Here is how I searched 11 crystals that contain rubidium for a band gap on the k-point mesh of 3.27 eV, to within 0.10 eV. Each candidate was calculated separately with PBE+U in VASP. A gap below 0.1 eV counts as zero. Earlier calculations give the formation energy for each candidate, as follows:

```
candidate    structure  formation energy (eV/atom)
RbCrNiF6          Imma                       -2.87
CsRbCr2F10        P2_1                       -2.90
Rb4SrNi3F12       R-3m                       -2.91
Rb2MnFeF6       P4/mmm                       -2.91
Rb3Co2F9      P6_3/mmc                       -2.63
Rb3GdB2O6         Pnnm                       -2.77
Rb2ZrCo3F12       R-3m                       -3.01
Rb2CrAg3O4        Ibam                       -1.02
Rb2V5O13          I4mm                       -2.40
Rb4Fe2NiO6        C2/m                       -1.51
RbFeAs3O9        P-6c2                       -1.75
```

I chose with one rule in mind: for crystals that contain rubidium, earlier results show the formation energy and the band gap on the k-point mesh mostly move in opposite directions, so a higher formation energy points to a smaller band gap on the k-point mesh.

1. I began with Rb2V5O13 and found a band gap on the k-point mesh of 1.59 eV.
2. Too low. Next I took Rb2ZrCo3F12, whose formation energy is lower (-3.01 eV/atom), and got 3.21 eV.

So this one fits, and I did not need to look further.